### Finding the biaxial strain in the (100) plane for a target density in Al2NiPt (Pmn2_1)

For Al2NiPt (Pmn2_1), the density depends on the biaxial strain in the (100) plane. This search finds the biaxial strain in the (100) plane that gives a density of 8.986 g/cm³, within 0.007 g/cm³. The calculations are done with PBE in VASP. Calculations are restricted to the settings 0, +0.5, +1 and +1.5 %.

The starting setting is 0 %. The calculated value there is 9.084 g/cm³. The current value is too high. It is known that stretching a crystal usually lowers its density. The search therefore moves to +1 %, which gives 8.985 g/cm³. This meets the tolerance. The workflow ends the search.